Calculations with PBEsol in VASP are used to find the share of Cu replaced by Au at which ScCuSi (P-62m) has a density of 7.713 g/cm³, within 0.200 g/cm³. Runs are possible only at the following settings: 0, 33.3, 66.7 and 100 %.

A first run is made at 33.3 % and gives 6.377 g/cm³. The value falls short of the target. Since the direction is not known from a single run, a second run is made at 0 %, giving 5.001 g/cm³. The last two runs, joined by a straight line, point to about 66 %. The nearest setting that can be used is 66.7 %, where 7.644 g/cm³ is found. The tolerance is met, and the search is concluded after three runs.

All runs are reported below in the sequence in which they were performed.

| share replaced (%) | density (g/cm³) |
|---|---|
| 33.3 | 6.377 |
| 0 | 5.001 |
| 66.7 | 7.644 |